Search among crystals that contain osmium for a target heat capacity at 300 K

The aim was to find which of 15 crystals that contain osmium had a heat capacity at 300 K of 22.2 J/(K·mol of atoms), within 0.1 J/(K·mol of atoms). The heat capacity at 300 K was calculated with PBEsol in VASP 6.6.1 for one candidate at a time. For all candidates, the mean atomic mass was available beforehand. The values are listed below.

```
candidate	mean atomic mass (u)
RuOsSi2 (P4/mmm)	87
Al4NiOs3 (Im-3m)	92
OsRe (Pmma)	188
OsTe2 (Pa-3)	148
OsSi (CsCl type)	109
OsSi (P2_13)	109
Al4RuOs3 (Im-3m)	97
Al4Co3Os (Im-3m)	59
Al2Os (I4/mmm)	81
TiOs (CsCl type)	119
ScOs2 (P6_3/mmc)	142
Al2CoOs (P4/mmm)	76
AlOs (CsCl type)	109
Nb3Os (Pm-3n)	117
Ti3Ru2Os (P-3m1)	89
```

Among crystals that contain osmium, a higher mean atomic mass had been found mostly to go with a higher heat capacity at 300 K in earlier results. The search made use of this trend.

1. The first candidate was Ti3Ru2Os, whose heat capacity at 300 K came out as 23.0 J/(K·mol of atoms).
2. Being too high, the result led to the choice of Al4Co3Os, a crystal with a lower mean atomic mass of 59 u, which yielded 22.2 J/(K·mol of atoms).

This crystal satisfied the requirement of 22.2 J/(K·mol of atoms), and the search closed after two runs.